**Finding the biaxial strain in the (001) plane that gives PbTiO3 (P4mm) a chosen birefringence**

Using PBEsol in VASP 6.6.1, we search for the biaxial strain in the (001) plane at which the birefringence of PbTiO3 (P4mm) comes to -0.0859, allowing a deviation of 0.0020. The setting must come from the list -3.6, -2.4, -1.2 and 0 %, as these are the only values at which a run is possible.

A first calculation at 0 % returns -0.1091. With the first run at the outermost setting and its value too low, all remaining settings lie on a single side. The calculation therefore continues with −2.4 %, which yields -0.0858. With this value inside the tolerance, the search stops. It takes two runs in all.